Which of 16 films that contain phosphorus has a work function of 2.813 eV, within 0.100 eV? The work function is calculated for one candidate at a time with PBEsol in SIESTA.

Earlier calculations give the mean nearest-neighbour distance of each candidate. They are listed below.

```
candidate        crystal structure                    film  mean nearest-neighbour distance (Å)
HfCu2P2(10-11)               P-3m1                   8.6 Å                               2.3273
Li2AgP(0001)              P6_3/mmc                  11.5 Å                               2.5103
Cs2TiPCl(11-20)              P-6m2                   8.5 Å                               2.9789
NbP(11-20)                 WC type                   9.9 Å                               2.4888
TaP(11-20)                 WC type                  11.6 Å                               2.4890
TlAuP2(11-20)                  R3m                   6.1 Å                               2.3667
HfMoP2(010)                   Imm2                   6.8 Å                               2.4891
LaFe2BiP(101)                    –  7 Å, Bi at the surface                               2.4316
Cr3SbP2(100)                     –  8 Å, Sb at the surface                               2.3546
BaMn2SbP(101)                    –  7 Å, Sb at the surface                               2.4902
LuScPCl(11-20)                 R3m                   3.8 Å                               2.5219
CaCo2AsP(101)                    –   7 Å, P at the surface                               2.3277
CrP(100)                         –   8 Å, P at the surface                               2.2870
NiSi2P3(010)                  Imm2                  11.1 Å                               2.2487
BaMn2P2(101)                     –   7 Å, P at the surface                               2.4279
In2BAsP2(100)                I-4m2                   5.7 Å                               2.3098
```

Within films that contain phosphorus, the work function is mostly smaller where the mean nearest-neighbour distance is larger. Earlier results show this trend. It guides which candidate comes next.

The first run is for NbP(11-20). Its work function is 3.855 eV.

Too high. LuScPCl(11-20) is chosen next for its larger mean nearest-neighbour distance of 2.5219 Å. The result is 2.837 eV.

The search ends with this crystal, after two runs. Its result is within the tolerance.